We have 9 crystals of space group P3m1 and want one with a minimum direct gap of 0.45 eV, give or take 0.07 eV. Each candidate gets its own AM05 calculation in ABINIT. The atomic positions and cell shapes are relaxed beforehand with r2SCAN.

The mean atomic mass of every candidate is already known, as the table below lists.

\begin{tabular}{lr}
\hline
candidate & mean atomic mass (u) \\
\hline
ZrSiC2 & 35.8 \\
ZrHfTiO6 & 46.0 \\
Al2Ga3InP6 & 47.0 \\
AlIn5As2P4 & 72.9 \\
Al5InSb4As2 & 73.9 \\
TiSiC2 & 25.0 \\
ZrHfSnO6 & 53.8 \\
Al2Ga3InAs6 & 69.0 \\
HfSiC2 & 57.6 \\
\hline
\end{tabular}

The search draws on a trend in earlier results for crystals of space group P3m1. Those with a higher mean atomic mass mostly show a smaller minimum direct gap. The search starts with TiSiC2. Its minimum direct gap is 1.04 eV. That is too high, so we pick a crystal with a higher mean atomic mass: ZrHfTiO6, with 46.0 u. It gives 2.03 eV. The value for ZrHfTiO6 moves the wrong way. Other factors besides the mean atomic mass are at work, so we keep searching. Since the value lies above the target, we choose Al5InSb4As2 for its higher mean atomic mass, 73.9 u. Its result is 0.31 eV. A linear estimate places the target at a mean atomic mass of about 71.6 u. The candidate nearest to that is AlIn5As2P4, at 72.9 u, and it gives 0.44 eV. That matches the target of 0.45 eV, and the search ends after four runs.